### Finding the pressure that gives HfSeS (P-3m1) a chosen density

We want to find the pressure at which HfSeS (P-3m1) has a density of 7.36 g/cm³, within 0.05 g/cm³. To find it, we use calculations with PBE+D3(BJ), carried out in VASP. Calculations are available only at the following settings: 0, 2, 4 and 8 GPa.

We start at 0 GPa and obtain 7.01 g/cm³. The value so far is too low. Since pressure raises the density, the next setting should lie on the side this indicates, so we try 4 GPa. It gives 7.65 g/cm³.

From a straight line through the two most recent results, the target lies at about 2.2 GPa. So the next run is at 2 GPa, the nearest available setting. It gives 7.36 g/cm³. That is close enough to 7.36 g/cm³, and the search stops after three runs.